The study searches 8 crystals of space group P-3m1 that contain nitrogen for one with a lattice parameter a of 3.25 Å, within 0.01 Å. We compute the lattice parameter a for one candidate after another, using PET-OMAD-S+D3(BJ) in UPET. The following table lists the mean atomic mass, known beforehand for every candidate.

| candidate | mean atomic mass (u) |
|---|---|
| Hf2SN2 | 83 |
| Y3Sc2InN6 | 46 |
| AlIn2N3 | 50 |
| Sc2Al3InN6 | 31 |
| YGaIn4N6 | 58 |
| AlBN2 | 16 |
| YSc2N3 | 37 |
| Sc2Ga3InN6 | 41 |

The choice follows a trend in earlier results for crystals of space group P-3m1 that contain nitrogen: a higher mean atomic mass usually comes with a larger lattice parameter a. Sc2Al3InN6 comes first and gives 3.02 Å. Since the value lies below the target, we choose a higher mean atomic mass and calculate YGaIn4N6 (58 u), which gives 3.26 Å. This crystal meets 3.25 Å, and the search concludes.